The goal is a product of resistivity and mean free path of 11.695 ×10⁻¹⁶ Ω m² for RuO2 (rutile), within 0.009 ×10⁻¹⁶ Ω m². We look for the shear strain between [100] and [001] that gives it. The runs use PBEsol in the unnamed plane-wave code. There are runs at 0, +1.12, +2.25 and +3.38 %. Those are the only settings we can use.

The search begins at 0 %, which gives 11.725 ×10⁻¹⁶ Ω m². With the extreme setting yielding an excessive value in the first run, the remaining candidates all lie on a single side. The subsequent calculation at +2.25 % returns 11.552 ×10⁻¹⁶ Ω m². Between 0 % and +2.25 % the value crosses the target. We try +1.12 % in that range and get 11.696 ×10⁻¹⁶ Ω m². This is close enough to 11.695 ×10⁻¹⁶ Ω m². We are done, after three runs. An interpolation between the runs puts exactly 11.695 ×10⁻¹⁶ Ω m² at roughly +1.13 %.